Searching over biaxial strain in the (10-10) plane for a target density in ZnCO3 (R-3c)

For ZnCO3 (R-3c), we look for the biaxial strain in the (10-10) plane that gives a density of 4.099 g/cm³ (within 0.020 g/cm³). Calculations with PBE in GPAW will tell us. The available settings are -3, -1.5, 0, +1.5 and +3 %. No values in between can be computed here.

First try: 0 %. This gives 4.268 g/cm³.

So far the value is too high. Since stretching a crystal usually lowers its density, the search moves to +3 %. That run gives 4.108 g/cm³. This is within the tolerance, and the search ends. In total we made two runs.